### A worked example: pressure and the minimum direct gap of GeBi2Te4 (R-3m)

For GeBi2Te4 (R-3m), we look for the pressure that gives a minimum direct gap of 0.712 eV (within 0.010 eV). Calculations with HSE06 in VASP will tell us. All structures had already been relaxed with rev-vdW-DF2. The calculations here used those structures. The available settings are 0, 1.5, 3 and 4.5 GPa. No values in between can be computed here.

Our starting point is 4.5 GPa. There the value is 0.581 eV. The first run sat at the edge of the available settings. Its result was too low, so every remaining candidate lies on one side. We try 1.5 GPa and get 0.756 eV. The target lies between the results at 1.5 GPa and 4.5 GPa. So we try 3 GPa, which lies between them. It gives 0.685 eV. The search ends without a match. Settings 1.5 GPa and 3 GPa are neighbours, and the target of 0.712 eV falls between their results. Neither result is close enough. The nearer one is 3 GPa, at 0.685 eV. Drawing a straight line between them, we would expect the target at about 2.4 GPa.